I look for the pressure that gives Si2GeN4 (P2_1/m) a volume per atom of 10.966 Å³, within 0.050 Å³. Method: PET-OMAD-S, run in UPET. I can only run the calculation at 0, 5, 10 and 15 GPa.

I begin with 10 GPa and get 10.626 Å³. The value so far is too low. Since pressure lowers the volume per atom, I moved to 0 GPa, which gave 11.086 Å³.

The target lies between the results at 0 GPa and 10 GPa, so I try 5 GPa. It gives 10.844 Å³. I found no setting within the tolerance. Between the neighbours 0 GPa and 5 GPa the result passes 10.966 Å³, at about 2.5 GPa if I draw a straight line. The nearer of the two is 0 GPa, with 11.086 Å³.